Among 16 crystals that contain platinum, we search for one with a density of 7.42 g/cm³ within 0.40 g/cm³, calculating each candidate separately with PBE in VASP. The table gives the known mean atomic mass of the candidates.

| candidate | structure | mean atomic mass (u) |
|---|---|---|
| Pt3Te | P6_3/mmc | 178.2 |
| Pt2As | Pnnm | 155.0 |
| PtP4 | Pm-3m | 63.8 |
| Pt2SnP | P6_3/mmc | 135.0 |
| PtH6C2 | Fm-3m | 25.0 |
| Zn2PtO3 | P-6m2 | 62.3 |
| NaTiPt3 | cubic perovskite | 131.2 |
| PtGe3 | P4_2/nmc | 103.2 |
| In4PtSe | Cmmm | 122.2 |
| FePt | P4/mmm | 125.5 |
| PtGe3 | R-3m | 103.2 |
| GaPtSe3 | cubic perovskite | 100.3 |
| ZnPtP2Te3 | R-3m | 100.7 |
| Pt2Ru | P6_3/mmc | 163.7 |
| PdPt3Se8 | P-3m1 | 110.3 |
| CaPt2 | CdI2 type | 143.4 |

Earlier results for crystals that contain platinum show that those with a higher mean atomic mass mostly have a higher density. This guides the choice of the next candidate. We begin with ZnPtP2Te3 and obtain 6.74 g/cm³. Too low, then. Next is PdPt3Se8, whose mean atomic mass of 110.3 u is higher, and it yields 7.21 g/cm³. The search ends with PdPt3Se8 at 7.21 g/cm³, after two runs.